## Screening crystals that contain silicon by effective hole mass

Which of 12 crystals that contain silicon has an effective hole mass of 3.932 mₑ, within 0.100 mₑ? The effective hole mass is calculated with LAK in VASP 6.6.1, one candidate at a time. The geometries come from an earlier relaxation with PBE. The table below shows each candidate's band gap, as found in earlier calculations.

```
candidate    structure  band gap (eV)
Zr3Si3N8            R3           3.02
Si5GeC6           P31m           3.23
SnSiO4          C222_1           3.52
Si2GeSn2CN8         Pm           1.55
Si3Ge3N8          R-3m           2.62
TiSiC2            P3m1           1.59
SiGe2SnO8           C2           3.49
Si5PbC6           P3m1           0.76
HfSi2GeO8        I-4m2           2.12
Hf2SiN4          I-42d           2.21
HfSi2SnO8        I-4m2           3.64
TiSi3O8           C2/m           2.40
```

In earlier results for crystals that contain silicon, a larger effective hole mass mostly came with a larger band gap, so the band gap serves as a guide. First up is Zr3Si3N8, which gives 2.009 mₑ. Since the value falls short, we turn to SnSiO4, with a larger band gap of 3.52 eV. The result is 3.917 mₑ. That is a match, which ends the search after two runs.